# Which of the crystals of space group Pbca has the wanted lattice parameter a

We search 11 crystals of space group Pbca for a lattice parameter a of 6.619 Å, with a tolerance of 0.060 Å. Candidates are calculated one by one using MACE-MPA-0 in MACE.

Each candidate's mean atomic mass is already available. The table lists it.

\begin{tabular}{lr}
\hline
candidate & mean atomic mass (u) \\
\hline
ZrO2 & 41 \\
TaO2 & 71 \\
In2O3 & 56 \\
ZnAs & 70 \\
NbO2 & 42 \\
TiO2 & 27 \\
GeO2 & 35 \\
ZnSb & 94 \\
ZnBi & 137 \\
NiP & 45 \\
CdAs & 94 \\
\hline
\end{tabular}

Within crystals of space group Pbca, earlier results show that the lattice parameter a is mostly larger when the mean atomic mass is higher. Candidates are chosen with this in mind.

The search begins with NiP, which gives 4.959 Å. Since the value is below the target, the next choice is ZnBi, whose mean atomic mass is higher at 137 u. The result is 6.594 Å. The result matches the target of 6.619 Å, so this is the crystal sought. The search ends after two runs.